**Determination of the pressure that sets the change in volume per atom of CdHgPBr (Pmm2)**

For CdHgPBr (Pmm2), the pressure is varied until the change in volume per atom equals -16.980 % within 0.600 %. Each run uses PBEsol in VASP 6.6.1. Runs are possible only at the following settings: 2, 4, 6 and 8 GPa.

The first run, at 6 GPa, gives -12.518 %. Too high. A second run at 4 GPa is needed to see which way the value moves. It gives -8.943 %.

By a linear estimate through the last two points, the target lies at about 8.5 GPa. The next run uses 8 GPa and yields -17.341 %. This meets the target of -16.980 % within the tolerance, and the search is complete after three runs.